Among 16 crystals that contain tin, I wanted to find one with a longitudinal speed of sound of 5.7 km/s, allowing 0.2 km/s. Rather than calculating all of them, I computed the longitudinal speed of sound with GFN1-xTB in tblite 0.8.0 for one candidate after another. The table below gives the mean atomic mass of every candidate, which was known before the search began.

| candidate | mean atomic mass (u) |
|---|---|
| Si2Ge3Sn (Cmc2_1) | 65.46 |
| GeSn (zinc blende) | 95.67 |
| Si4SnC5 (I-4m2) | 29.11 |
| Si4Ge5Sn (Cm) | 59.42 |
| Si6SnPb (R3m) | 61.80 |
| Si4Ge3Sn (Pm-3m) | 56.12 |
| Si2Ge3Sn3 (Fmm2) | 78.77 |
| Si3SnC4 (Pmm2) | 31.38 |
| Si4SnC5 (I-4) | 29.11 |
| Ge11Sn (P3m1) | 76.47 |
| Si5SnN8 (I-4) | 26.51 |
| SiGe7Sn2C10 (C2) | 44.70 |
| Si3Ge5Sn2 (I-4m2) | 68.48 |
| Si6GeSn5 (P31m) | 69.56 |
| Si5Sn (I-4m2) | 43.19 |
| Si5SnC6 (R3) | 27.60 |

For crystals that contain tin, previous results indicate that the longitudinal speed of sound is mostly lower when the mean atomic mass is higher. This tells me which candidate to take next. The search starts with Si5SnN8. Its longitudinal speed of sound is 8.3 km/s. This is too high, so I turned to a crystal with a higher mean atomic mass: Si4Ge5Sn, whose mean atomic mass is 59.42 u. It gives 5.4 km/s. On a linear estimate, the target corresponds to a mean atomic mass of about 56.02 u. Among the candidates not yet tried, Si4Ge3Sn is closest with 56.12 u. Its result is 5.8 km/s. I stop here, since this crystal meets the target of 5.7 km/s.